Which of 10 crystals that contain gallium has an effective electron mass of 0.325 mₑ, within 0.010 mₑ? Candidates are calculated one after another with AM05, run in SIESTA 5.4.2. The geometries used here come from an earlier relaxation with r2SCAN.

The candidates and their minimum direct gap, taken from earlier calculations:

```
candidate	structure	minimum direct gap (eV)
AlGaB2N4	R3m	3.7
SrTiGa2O6	R32	2.0
GaAlP2	Pmc2_1	1.6
Zn6Al3GaO12	Cm	1.7
ZnGaIn3CdO8	R3m	1.3
Al4GaAsP4	R3m	1.9
Sc2GaInO6	R3	3.2
Sc3ZnGaCdO8	R3m	2.7
AlGaIn3P5	Imm2	1.2
AlGa4P5	R3m	1.8
```

Previous results for crystals that contain gallium indicate that a larger minimum direct gap mostly comes with a larger effective electron mass. Candidates were chosen with this in mind.

The first candidate is Zn6Al3GaO12, with an effective electron mass of 0.262 mₑ. Below target, so the next candidate has a larger minimum direct gap: Al4GaAsP4 at 1.9 eV, giving 0.329 mₑ. The target of 0.325 mₑ is met by this crystal. The search is complete after two runs.